We look for the biaxial strain in the (001) plane that brings the maximum zone-centre phonon frequency without LO shift of Sc3Al2InN6 (Cm) to 720.71 cm⁻¹ (tolerance 2.00 cm⁻¹), using PBEsol in the unnamed plane-wave code. Runs are possible only at -1.5, -0.75, 0, +0.75 and +1.5 %.

At +1.5 %, the first result is 681.93 cm⁻¹. The first run sits at an end of the available range, and its value is too low. This leaves settings on one side only. The next run uses 0 % and gives 701.28 cm⁻¹. The last two runs, joined by a straight line, point to about -1.51 %. The next run, at -1.5 %, the nearest available setting, gives 720.69 cm⁻¹. With this result inside the tolerance, the search ends. It takes three runs in all.